Tuning the lattice parameter c of Tl3AsSe2S (Cm) by varying the pressure

Using PBEsol in Quantum ESPRESSO, we searched for the pressure at which Tl3AsSe2S (Cm) has a lattice parameter c of 5.8664 Å, within 0.0200 Å. Only 0, 2, 4 and 8 GPa are available as settings for the runs.

We started at 0 GPa. This gives 6.0890 Å. It is known that pressure usually shortens the lattice parameters. The result so far was too high, so the next setting was 4 GPa. This gave 5.8701 Å. The target was 5.8664 Å, and this result is within the tolerance. The search ended after two runs.